# Reaching a set change in volume per atom in Ge (Ia-3) by varying the pressure

The question is which pressure gives Ge (Ia-3) a change in volume per atom of −5.315 %, to within 0.200 %. I answered it with PBEsol calculations in GPAW. Runs are only available at 1, 2, 3 and 4 GPa.

I started at 3 GPa and got −4.091 %. That is too high, and one run doesn't tell which way to go, so I tried 2 GPa: −2.830 %. The last two runs, joined by a straight line, put the target near 4.0 GPa. The closest available, 4 GPa, gives −5.252 %. This is within the tolerance, and the search is done.